Out of 10 crystals of space group Imm2, we wanted the one whose volume per atom is 34.056 Å³, give or take 0.900 Å³. Each candidate was calculated in turn with PBE, using the unnamed code.

The table below gives the mean atomic mass of each candidate, which was known in advance.

```json
[
  {"candidate": "Zr3Si3N8", "mean atomic mass (u)": 34},
  {"candidate": "ZrSi4Ge4C", "mean atomic mass (u)": 51},
  {"candidate": "GeBi2Te3Se", "mean atomic mass (u)": 136},
  {"candidate": "Ga3Sb2N", "mean atomic mass (u)": 78},
  {"candidate": "ZnCd2Te3", "mean atomic mass (u)": 112},
  {"candidate": "ScSbTeS2", "mean atomic mass (u)": 72},
  {"candidate": "HfTiNbO6", "mean atomic mass (u)": 46},
  {"candidate": "Hf2SiSnO8", "mean atomic mass (u)": 53},
  {"candidate": "Si4Ge4SnC", "mean atomic mass (u)": 53},
  {"candidate": "Zr2SiGeO8", "mean atomic mass (u)": 34}
]
```

Earlier results for crystals of space group Imm2 show that those with a higher mean atomic mass mostly have a larger volume per atom. That gives a sensible way to choose which candidate to try. Starting with Ga3Sb2N, the calculated volume per atom is 22.555 Å³. This is less than the target, which points toward a higher mean atomic mass. ZnCd2Te3, with 112 u, gives 33.848 Å³. This is close enough to the target of 34.056 Å³, so the search ends here, after two runs.